**Finding the strain along [0001] under uniaxial stress that gives Si3Ge3N8 (P-6) a target transverse strain**

The task was to determine at which strain along [0001] under uniaxial stress Si3Ge3N8 (P-6) has a transverse strain of 0.19 % to within 0.04 %. I answered it with PBE runs in VASP 6.6.1. Calculations can be carried out at -2, -1, +1 and +2 % and at no other setting.

I started at -2 % and obtained 0.37 %.

So far the result is too high. It is known that a crystal that is stretched in one direction usually shrinks across it. On that basis I continued with -1 %, which gave 0.19 %.

The result lies within the tolerance of the target, so no further runs are needed.